### Search among crystals that contain antimony for a specified effective hole mass

This section searches 14 crystals that contain antimony for one with an effective hole mass of 0.31 mₑ within 0.04 mₑ. Each candidate's effective hole mass is calculated in turn with PBEsol, using VASP 6.6.1.

Earlier calculations give the following values of band gap for the candidates.

```
candidate       structure  band gap (eV)
Ca4In4Sb3As           R3m           0.33
BiSbSe3                C2           0.32
Na2Mg2SbP            P4mm           0.79
Al2B4Sb2AsP3           Cm           0.30
K3SbCl6             Fm-3m           3.26
Zr4Co4Bi3Sb         P-43m           0.99
Li2Be2SbAs          P-6m2           0.80
Nb2SbAsO8              P1           1.77
Al3InSb3As             Cm           0.32
Al2GaInSb4          P-42m           0.30
Al3In3Sb2As2P2         Cm           0.52
Al2GaSb3            I-4m2           0.68
Y3Au3Sb4            I-43d           0.60
Ag6SbPSe6              R3           0.64
```

Earlier results for crystals that contain antimony show that those with a larger band gap mostly have a larger effective hole mass, and this guides the choice of candidates.

A first calculation, for BiSbSe3, returns 0.48 mₑ. Since the result is above the target, Al2B4Sb2AsP3 is chosen next for its smaller band gap of 0.30 eV. Its result is 0.28 mₑ. That matches the target of 0.31 mₑ to within tolerance, so this crystal is the one sought, found after two runs.